Which of 9 crystals of space group I-4m2 has an effective electron mass of 0.37 mₑ within 0.01 mₑ? Candidates are calculated one at a time with PBE in FLEUR. Before these calculations, all structures had been relaxed with PBEsol.

Known band gaps of the candidates, from earlier calculations, are as follows.

| candidate | band gap (eV) |
|---|---|
| AlIn2AsP2 | 0.9 |
| AlB2PN2 | 1.0 |
| AlIn2N3 | 0.6 |
| Li2YInO4 | 2.7 |
| Mg3Se2S | 2.8 |
| Cd3Se2S | 0.7 |
| B3PN2 | 1.3 |
| Al2GaAs3 | 1.3 |
| Li2LuInO4 | 2.6 |

The choice of candidate follows a trend seen in earlier results for crystals of space group I-4m2. There, a larger band gap mostly comes with a larger effective electron mass.

Starting with Li2YInO4, the calculated effective electron mass is 0.40 mₑ. The last value is too high. Moving to a smaller band gap, the next candidate is Li2LuInO4, with 2.6 eV. It gives 0.37 mₑ. With 0.37 mₑ, Li2LuInO4 meets the target of 0.37 mₑ.